At which biaxial strain in the (001) plane does the band gap of Sc2Al3InN6 (Cm) come to 1.87 eV, within 0.02 eV? Calculations with TPSS, run in VASP 6.6.1, are used to find out. Structural relaxation was carried out separately, with r2SCAN, before these values were calculated. Calculations are available only at -4.5, -3, -1.5 and 0 %.

At 0 %, the first calculation gives 1.81 eV. With the first result too low at an end of the range, only one side of the settings was left to try. Setting −1.5 % came next and yielded 1.82 eV. This moved towards the target but fell short. A run further on, at −3 %, gives 1.84 eV. The last two runs, joined by a straight line, reach the target at approximately −5.2 %. The next run is therefore at −4.5 %, which gives 1.92 eV. The search stops here with no setting inside the tolerance. Between the neighbouring settings −4.5 % and −3 % the result passes 1.87 eV, and a straight line through the two results reaches it at roughly −3.6 %. The closest actual result is that of −3 %, 1.84 eV.